G0W0@LDA calculations in ABINIT 10.8.3, one candidate at a time, are used to find which of 8 crystals with the rock-salt structure has a minimum direct gap of 2.74 eV to within 0.20 eV. Geometry relaxation was done separately, with PBEsol. The table lists the mean atomic mass, known beforehand, for each candidate.

| candidate | mean atomic mass (u) |
|---|---|
| CsBr | 106.4 |
| TlCl | 119.9 |
| CsF | 76.0 |
| KBr | 59.5 |
| BN | 12.4 |
| KI | 83.0 |
| CsCl | 84.2 |
| BaTe | 132.5 |

In earlier results for crystals with the rock-salt structure, mean atomic mass and minimum direct gap mostly move in opposite directions: a higher mean atomic mass goes with a smaller minimum direct gap. The next candidate is chosen on that basis.

1. The search starts at KBr, which gives a minimum direct gap of 7.03 eV.
2. To bring the value down, TlCl is chosen for its higher mean atomic mass (119.9 u). Result: 3.79 eV.
3. Above target. Next is BaTe, with a higher mean atomic mass of 132.5 u: 2.76 eV.

This crystal meets the target within the tolerance. The search stops here.